Task: find, among 12 crystals that contain strontium, a crystal whose phonon-limited electron mobility at 300 K is 61 cm²/(V s) (tolerance 10 cm²/(V s)). Method: r2SCAN, program: VASP, one candidate per run. For the mobility, the bands were fitted to HSE06 in VASP, and the electron–phonon couplings come from a GGA in Quantum ESPRESSO. Previous calculations provide the effective electron mass of all candidates. They are collected in the following table.

| candidate | electron mass (mₑ) |
|---|---|
| SrSbH (R3m) | 0.3 |
| SrZn2N2 (P-3m1) | 0.1 |
| SrCa2N2 (P-3m1) | 0.3 |
| SrPH (R3m) | 0.4 |
| SrAl2C2 (P-3m1) | 0.4 |
| SrCa2Te3 (P-3m1) | 0.4 |
| SrMgTe2 (R-3m) | 0.4 |
| SrCa2Sb2 (P-3m1) | 0.6 |
| NaSrAs (half-Heusler) | 0.2 |
| SrCa2Se3 (P-3m1) | 0.4 |
| Sr2AuP (Heusler) | 0.2 |
| SrCa2P2 (P-3m1) | 0.7 |

The choice is guided by earlier results for crystals that contain strontium: in these, a larger effective electron mass mostly comes with a lower phonon-limited electron mobility at 300 K. For SrCa2P2, the first candidate, the calculated phonon-limited electron mobility at 300 K is 31 cm²/(V s). The last result is too low, so the next candidate has a smaller effective electron mass: SrCa2Sb2, with 0.6 mₑ. It gives 43 cm²/(V s). The value is below the target. The next candidate, SrPH, has a smaller effective electron mass of 0.4 mₑ and yields 66 cm²/(V s). The result is within the tolerance, so this is the crystal that was looked for.